## Screening single layers by effective electron mass

We search 8 single layers for an effective electron mass of 0.127 mₑ, within 0.002 mₑ. Each candidate is calculated in turn with PBEsol+D3 in GPAW 26.7.0. The crystal structures were relaxed beforehand with r2SCAN.

The table below lists the band gap of each candidate from earlier calculations.

| candidate | band gap (eV) |
|---|---|
| BiSbTe2Se | 0.6 |
| BiSbSe3 | 0.6 |
| Bi2Sb2Te3Se3 | 0.4 |
| GaInSe2 | 1.5 |
| Bi2Sb2TeSe5 | 0.6 |
| GaInTe2 | 1.3 |
| GaInS2 | 1.8 |
| BiSbTe3 | 0.7 |

Earlier results for single layers show that those with a larger band gap mostly have a larger effective electron mass. This guides the choice.

First candidate: BiSbSe3. Result: 0.110 mₑ. To bring the value up, a crystal with a larger band gap is chosen. This is BiSbTe3 (0.7 eV), which gives 0.093 mₑ. The result for BiSbTe3 moved away from the target, against the rule of thumb. The band gap is not all that counts. The search continues. To bring the value up, a crystal with a larger band gap is chosen. This is GaInTe2 (1.3 eV), which gives 0.127 mₑ. That is within the tolerance, so this crystal is the one sought. The search took three runs.